## Density across crystals that contain phosphorus: locating a target value

The search covers 12 crystals that contain phosphorus, looking for a density of 3.2 g/cm³ with a tolerance of 0.1 g/cm³. Each candidate is calculated separately with PBE+D3(BJ) in VASP 6.6.1. For all candidates, the mean atomic mass is available beforehand:

| candidate | structure | mean atomic mass (u) |
|---|---|---|
| P2Se3 | C2/m | 59.8 |
| PIF4 | P4/nmm | 39.0 |
| TiPBr | Pmmn | 52.9 |
| Ta2PBrN2 | Pc | 83.5 |
| AuSbP2Se6 | C2 | 85.5 |
| Al2B2PN3 | R3m | 18.6 |
| HgPCl | R3m | 89.0 |
| LiDyPCl | R3m | 59.0 |
| AlGaSbP | P3m1 | 62.4 |
| GaInP2 | P-4m2 | 61.6 |
| BP | P6_3/mmc | 20.9 |
| Al5AsP4 | I-4 | 33.4 |

Earlier results for crystals that contain phosphorus show that those with a higher mean atomic mass mostly have a higher density, and this guides the choice of candidates. The search opens with P2Se3, at 4.7 g/cm³. The next candidate, Al5AsP4, has a lower mean atomic mass of 33.4 u, chosen because the last result was too high. Its result is 2.7 g/cm³. A straight line through the last two results puts the target at a mean atomic mass of about 40.0 u. Of the remaining candidates, PIF4 comes nearest with 39.0 u and gives 3.2 g/cm³. This is the crystal sought, and the search ends.